We want to find the pressure at which Mg2SiO4 (Pnma) has a lattice parameter c of 4.7535 Å, to within 0.0030 Å, using PBE in VASP. The calculations can only be carried out at 0, 2.5, 5 and 7.5 GPa, so the answer has to come from among these settings.

Starting from 0 GPa, the result is 4.7968 Å.

Our current value is too high. Physics points the way here: pressure usually shortens the lattice parameters. Following that, we moved to 2.5 GPa and obtained 4.7747 Å.

From a straight line through the previous two points, the target should lie at roughly 4.9 GPa. Running at the nearest setting, 5 GPa, gives 4.7546 Å.

This meets the tolerance, and the search is finished.